Which strain along [001] under uniaxial stress brings ZrN (rock salt) to the wanted volume per atom?

We look for the strain along [001] under uniaxial stress at which the volume per atom of ZrN (rock salt) reaches 12.239 Å³, within 0.009 Å³, and answer this with revPBE calculations in Quantum ESPRESSO. At present the workflow accepts just the settings -0.75, 0, +0.75 and +1.5 %.

The first result is 12.174 Å³, at -0.75 %. The current value is too low, and stretching a crystal usually gives it more volume. The next run therefore uses 0 % and returns 12.234 Å³. The value is close enough to 12.239 Å³, so no further runs follow.